We search 12 films with (100) faces that contain oxygen for a minimum direct gap of 3.5 eV, within 0.1 eV. One candidate is calculated at a time, with r2SCAN in VASP 6.6.1.

Earlier calculations give the mean nearest-neighbour distance of every candidate. The values are listed below.

| candidate | crystal structure | film | mean nearest-neighbour distance (Å) |
|---|---|---|---|
| In2O3(100) | C2/m | 5.8 Å | 2.0898 |
| ZrGeO4(100) | Cmmm | 13.1 Å | 1.9069 |
| LaZnSbO(100) | P4/nmm | 4.2 Å | 2.4187 |
| SnSiO4(100) | Pmn2_1 | 7.4 Å | 1.8160 |
| BeO(100) | P4_2/mnm | 11.5 Å | 1.5790 |
| LaCuSO(100) | P4/nmm | 7.9 Å | 2.2660 |
| ZrSeO(100) | P4/nmm | 5.5 Å | 2.3215 |
| NbVBi2O8(100) | I-4m2 | 7.4 Å | 1.8556 |
| Na2TeO3(100) | Pma2 | 10.6 Å | 2.0373 |
| BiPO4(100) | Cmcm | 10.5 Å | 1.6731 |
| GeSnO4(100) | P-42_1m | 9.2 Å | 1.8918 |
| CaLi2SiO4(100) | I-42m | 7.6 Å | 1.7846 |

The search relies on a rule for films with (100) faces that contain oxygen. From earlier results, those with a larger mean nearest-neighbour distance mostly show a smaller minimum direct gap.

Candidate 1 is In2O3(100), with a result of 1.2 eV. Too low. We pick a candidate with a smaller mean nearest-neighbour distance, CaLi2SiO4(100) (1.7846 Å). The result is 4.2 eV. By a straight line through the last two points, the target lies at a mean nearest-neighbour distance near 1.8558 Å. We pick NbVBi2O8(100), with 1.8556 Å. It gives 3.4 eV. The search is complete. This is the crystal it was looking for.